# Screening crystals that contain titanium for a given density

The search looks among 8 crystals that contain titanium for one with a density of 4.143 g/cm³, within 0.200 g/cm³. Each candidate is calculated in turn with PBEsol in VASP.

Each candidate's mean atomic mass is known beforehand, as listed below.

```json
[
  {"candidate": "Ti6ZnSn (P-6m2)", "mean atomic mass (u)": 59},
  {"candidate": "Ti3SnO4 (Imm2)", "mean atomic mass (u)": 41},
  {"candidate": "TiRu (CsCl type)", "mean atomic mass (u)": 74},
  {"candidate": "TiTa3O8 (P2/m)", "mean atomic mass (u)": 60},
  {"candidate": "TiIr3Ru3Mo (P4mm)", "mean atomic mass (u)": 128},
  {"candidate": "TiAl (I4_1/amd)", "mean atomic mass (u)": 37},
  {"candidate": "Ti2SiGe3 (C222_1)", "mean atomic mass (u)": 57},
  {"candidate": "TiGe2O6 (C2)", "mean atomic mass (u)": 32}
]
```

For crystals that contain titanium, earlier results link a higher mean atomic mass with a higher density in most cases. The choice of the next candidate followed this rule.

The search starts with Ti3SnO4. The result is 5.981 g/cm³.

The result is above the target. So the next candidate has a lower mean atomic mass: TiGe2O6, at 32 u. It gives 3.501 g/cm³.

A straight line through the two latest results points to a mean atomic mass near 34 u. TiAl (I4_1/amd) has a mean atomic mass of 37 u, the closest among those left. The result is 3.892 g/cm³.

Of the values computed in three runs, the one for TiAl (I4_1/amd) (3.892 g/cm³) came closest. By those results and the search rule, the wanted crystal should have a mean atomic mass between 37 u and 41 u. No untried candidate falls there, so the search ends without a result.